### Picking a crystal from single layers by its in-plane Young's modulus

Goal: find which of 12 single layers comes to an in-plane Young's modulus of 72 N/m, within 3 N/m. I ran PBEsol in the unnamed code, one candidate after another. From earlier calculations I have the mean nearest-neighbour distance for every candidate:

| candidate | mean nearest-neighbour distance (Å) |
|---|---|
| CrClO | 2.079 |
| GeSe | 2.501 |
| Zr2VWS8 | 2.421 |
| In2SeS | 2.550 |
| Nb3SnS8 | 2.474 |
| ZrHfSnSe6 | 2.672 |
| Al5InTeSe3S2 | 2.423 |
| ZrVS4 | 2.403 |
| In6Te2Se3S | 2.636 |
| Ge2BrN | 2.160 |
| CrBrO | 2.126 |
| Sc2Sb2Te2SeS3 | 2.664 |

I chose the next candidate using a trend from earlier results for single layers: where the mean nearest-neighbour distance is larger, the in-plane Young's modulus is mostly lower.

The search starts at CrClO, whose in-plane Young's modulus is 133 N/m. To bring the value down I chose GeSe, with a larger mean nearest-neighbour distance (2.501 Å). It gives 45 N/m. The linear estimate from the last two points gives a mean nearest-neighbour distance of about 2.372 Å. Of the remaining crystals, ZrVS4 comes closest at 2.403 Å, with 67 N/m. To bring the value up I chose Ge2BrN, with a smaller mean nearest-neighbour distance (2.160 Å). It gives 70 N/m. This is the crystal I was looking for, so the search ends here.